In this part I wanted to find out at which strain along [001] under uniaxial stress the uniaxial stress of BaSrTi2O6 (P4/mmm) reaches 3.164 GPa, within 0.400 GPa. To answer this I ran calculations with PET-OMat-S in UPET 0.3.1. My calculations are limited to the settings -1.5, -0.75, +0.75 and +1.5 %.

My first run, at -0.75 %, gave -1.862 GPa. The value so far was too low. Since more stretching needs more tensile stress, I moved to +0.75 %, which gave 1.717 GPa. From a linear estimate based on the last two runs, the target should be at about +1.36 %. I ran the closest available setting, +1.5 %, and got 3.328 GPa. That is close enough to the target of 3.164 GPa, and the search ended after three runs.